## Finding a target band gap among crystals that contain phosphorus

Among 9 crystals that contain phosphorus, I searched for a band gap of 2.761 eV within 0.200 eV, running HSE06@PBE in GPAW for one candidate at a time. Structures were not relaxed at this level but taken from a PBE relaxation. Mean atomic mass is available for all candidates beforehand:

| candidate | structure | mean atomic mass (u) |
|---|---|---|
| RbKIn2B2P4H2O18 | P1 | 26.3 |
| B3PN2 | Cmc2_1 | 15.2 |
| Al4Ga2SbAs4P | C222 | 58.3 |
| AlGa3As3P | Cm | 61.5 |
| KGe2BiP4 | I-4 | 64.7 |
| B4P3N | P-43m | 18.8 |
| GaB2P3 | P3m1 | 30.7 |
| Ca6SbPCl6 | P4/mmm | 43.3 |
| CaLi2MgP2O8 | P-3 | 19.2 |

The choice is guided by earlier results for crystals that contain phosphorus, where a higher mean atomic mass mostly came with a smaller band gap.

1. Starting with CaLi2MgP2O8, the band gap comes out as 7.397 eV.
2. That is above target. Next is Al4Ga2SbAs4P, with a higher mean atomic mass of 58.3 u. Result: 1.642 eV.
3. Since the value is too low, a lower mean atomic mass is needed. Ca6SbPCl6, with 43.3 u, gives 2.818 eV.

This crystal meets the target within the tolerance. Total: three runs.